Control of the formation energy of BiSbS3 (R3m) by the share of S replaced by Se

Calculations with PBE+D3(BJ) in the unnamed code locate the share of S replaced by Se at which the formation energy of BiSbS3 (R3m) comes to −0.343 eV/atom, accepting a deviation of 0.004 eV/atom. We compute this quantity only at 0, 33.3, 66.7 and 100 %.

At 33.3 %, the calculation yields −0.397 eV/atom. A second run at 0 % gives −0.411 eV/atom. It is needed because the first value is too low and one run does not show which way to move. The value departs further from the target, so the next run lies on the opposite side, at 66.7 %. It yields −0.343 eV/atom. This result lies within the tolerance, and the search ends.